## Finding the biaxial strain in the (001) plane at which C (diamond) reaches a target lattice thermal conductivity at 300 K

In this section I look for the biaxial strain in the (001) plane that brings the lattice thermal conductivity at 300 K of C (diamond) to 2318.82 W/(m K), within 30.00 W/(m K), with calculations done in UPET at the PET-OMAD-S level. Only the settings -1.6, -0.8, 0, +0.8 and +1.6 % were available for the runs.

At 0 %, the first calculation gives 2044.34 W/(m K). Because the value is too low and the direction is not yet known, the next run was made at -1.6 %, and it gives 2325.23 W/(m K). As this falls within the allowed deviation from 2318.82 W/(m K), the search stopped here, having taken two runs in total.